We want the pressure at which TiNiSn (half-Heusler) has a minimum direct gap of 1.417 eV, to within 0.005 eV. The runs below use r2SCAN in GPAW 26.7.0. Only the settings 0, 2.5, 5 and 7.5 GPa can be used here, so any value in between has to be judged from these runs.

We start at 0 GPa. This gives 1.380 eV. We began at the edge of the range of settings, and the value fell short. The search can only continue on the remaining side, and the next candidate is 5 GPa, giving 1.445 eV.

The last two runs suggest, by a straight line, a setting of about 2.8 GPa. At 2.5 GPa, the closest available, the result is 1.414 eV. This falls inside the tolerance, so no further runs are needed. In total the search took three runs.